**Target minimum direct gap of Sc4Ga3BN8 (Pm) and the corresponding pressure**

At what pressure does Sc4Ga3BN8 (Pm) have a minimum direct gap of 2.35 eV, within 0.01 eV? This is determined by calculation, using PBE in CP2K 2026.2. The settings that can be calculated are 0, 1.5, 3 and 6 GPa. Values in between cannot be run.

At 0 GPa the result is 2.31 eV. Starting from an extreme setting produced a value that is too low, so every remaining candidate lies on the opposite side. Running 3 GPa next yields 2.37 eV. A straight line through the last two runs reaches the target at about 2.0 GPa. The nearest available setting is 1.5 GPa, which gives 2.35 eV. That is close enough to the target, and the search stops at this point.